Using MACE and MACE-MPA-0, we look for the strain along [1-100] under uniaxial stress at which the calculated transverse strain of Si4GeSn (P3m1) equals -0.399 %, allowing a deviation of 0.040 %. For this task, the runs have been set up at -1.5, -0.75, +0.75 and +1.5 % and at no other settings.

As a starting point we take -1.5 %, and the result is 0.422 %. Since the value is too high and a crystal that is stretched in one direction usually shrinks across it, there is no need to test settings on the other side. The next run, at +0.75 %, produces -0.205 %. A straight line through the last two runs reaches the target at about +1.45 %. The nearest available setting is +1.5 %, and it gives -0.411 %. This meets the target of -0.399 % within the tolerance, and the search is complete.